This entry follows a search through 15 crystals that contain magnesium for a minimum direct gap of 3.590 eV, within 0.100 eV. Each candidate is calculated in turn with PBE0@PBE, using GPAW. The structures used here come from an earlier relaxation with PBE. Here is the mean atomic mass of every candidate, known beforehand:

\begin{tabular}{lrr}
\hline
candidate & structure & mean atomic mass (u) \\
\hline
MgZnSiGeO6 & R3 & 29 \\
MgZn2CdO4 & P-42m & 41 \\
Mg2Zn2Te3Se & Pmm2 & 80 \\
Mg4SiGe & R-3m & 33 \\
BaMgTe4 & P2\_1/c & 112 \\
Mg5ZnO6 & C2/m & 24 \\
MgCd2O3 & P-3m1 & 50 \\
MgZn2CdS4 & P3m1 & 49 \\
MgZnGe2O4 & Pm & 37 \\
MgTe & NiAs type & 76 \\
MgZn3O4 & Cm & 36 \\
Mg2C2S3O3 & C2 & 22 \\
MgSb2O6 & P4\_2/mnm & 40 \\
Mg3Zn2CdO6 & Cm & 34 \\
Mg2TeS & P4/mmm & 52 \\
\hline
\end{tabular}

Since earlier results for crystals that contain magnesium show a higher mean atomic mass mostly going with a smaller minimum direct gap, the search follows that pattern when choosing candidates. The first candidate is Mg5ZnO6, with a minimum direct gap of 6.161 eV. Too high. We move to a higher mean atomic mass and try MgTe (76 u), which gives 3.205 eV. That is too low, so next comes a crystal with a lower mean atomic mass: Mg2TeS, at 52 u. It gives 2.650 eV. That went the wrong way: Mg2TeS is further from the target, which shows that the mean atomic mass doesn't decide everything. We carry on. Since that is too low, we pick Mg3Zn2CdO6, whose mean atomic mass is lower at 34 u. Its result is 3.643 eV. This crystal is the one we were after, and the search ends.